Among 12 crystals that contain selenium, one is sought whose minimum direct gap equals 2.18 eV within 0.08 eV. The candidates are calculated one after the other with PBE0@PBE in GPAW. All calculations use crystal structures that had previously been relaxed with PBEsol. For each candidate, the already known mean atomic mass is listed below.

```
candidate            mean atomic mass (u)
Na5InSe2S2 (P2_1)                   45.18
Mg2SeS (P-4m2)                      39.91
SrLi4Se2I2 (P4/mmm)                 58.57
CdPbSe2 (Pmn2_1)                   119.39
Na2MgSe2 (Ibam)                     45.65
MgZnSe2 (Cm)                        61.91
CdSe (wurtzite)                     95.69
Zn2SeS (P-4m2)                      60.45
Mg2Zn3CdSe6 (P3m1)                  69.25
Bi2SeO2 (I4/mmm)                   105.79
KLiH2Se2 (P-4m2)                    34.33
Zn4TeSe2S (Pmm2)                    72.39
```

The choice is guided by earlier results for crystals that contain selenium: where the mean atomic mass is higher, the minimum direct gap mostly takes a smaller value.

The search begins with Na5InSe2S2. Its minimum direct gap is calculated to be 3.37 eV. As the value exceeds the target, the next candidate should have a higher mean atomic mass. This is CdSe, at 95.69 u, which gives 2.18 eV. At 2.18 eV, the result for CdSe meets the target of 2.18 eV, and the search is complete after two runs.